This search determines the strain along [110] under uniaxial stress that brings the band gap of ScAlN2 (P4/mmm) to 2.247 eV (tolerance 0.004 eV). Each run is a GLLB-SC calculation in GPAW. The geometries come from a prior relaxation with PBEsol. Runs are available only at -1.5, -1, -0.5 and 0 %.

At -0.5 %, the starting point, the result is 2.223 eV. This is too low, and one run does not show which way to go, so a second run is made at -1.5 %. It gives 2.165 eV. A linear estimate from the last two runs puts the target near -0.09 %. The closest setting available is 0 %, and it yields 2.245 eV. This is within the tolerance, and the search ends.